Our target is a density of 5.237 g/cm³ for SiGe2Sn3 (Imm2), within 0.006 g/cm³. We vary the biaxial strain in the (001) plane and calculate each setting with GFN1-xTB in tblite. Runs are available at -2, -1, 0, +1 and +2 % and at no other setting, so the answer must be one of these.

A first calculation at 0 % gives 5.208 g/cm³. The value so far is too low. Since stretching a crystal usually lowers its density, we move to -2 %, which gives 5.278 g/cm³. We fit a straight line to the last two runs and read off about -0.8 %. The run at -1 %, nearest to that, gives 5.241 g/cm³. This is within the tolerance, so the search stops here.